**Search among crystals that contain calcium for a target formation energy**

This search looked for a formation energy of -0.4932 eV/atom, within 0.1000 eV/atom, among 14 crystals that contain calcium. The formation energy was computed candidate by candidate with PBEsol in VASP. The table below records the mean nearest-neighbour distance of each candidate, taken from earlier calculations.

```
candidate    structure  mean nearest-neighbour distance (Å)
CaMg2BiAs         P3m1                                 2.82
CaHfN2            R-3m                                 2.28
Ca4Cl5F3            Pm                                 2.49
Ca3Ti2SnO9      P4/mmm                                 2.09
CaTi3Pb2O9        P4mm                                 2.00
CaYScTe2Se2       P2/m                                 2.79
CaCoCO2         P4/mmm                                 2.00
Ca2Si         P6_3/mmc                                 3.07
CaZrRu2O6          R32                                 2.03
CaYMg4           F-43m                                 3.19
CaLiSi          P4/nmm                                 2.82
BaCaZrTiO6       F-43m                                 2.15
CaLaCo2O6        Fm-3m                                 2.03
Ca2MgTe3         P-3m1                                 3.06
```

Among crystals that contain calcium, a larger mean nearest-neighbour distance had mostly gone with a higher formation energy in earlier results. The search used this as a guide, within crystals that contain calcium only.

For CaLaCo2O6, the first candidate, the result was -2.0945 eV/atom. Below target, so the search moved to a larger mean nearest-neighbour distance: CaYScTe2Se2 (2.79 Å) gave -1.6151 eV/atom. Since the value fell short of the target, CaYMg4 was chosen for its larger mean nearest-neighbour distance of 3.19 Å. Its result was -0.0880 eV/atom. The last two results, joined by a straight line, pointed to a mean nearest-neighbour distance of about 3.08 Å. Among the remaining crystals, Ca2Si was closest at 3.07 Å, giving -0.4500 eV/atom. With this result inside the tolerance, the crystal was identified and no further candidates were examined. The search used four runs.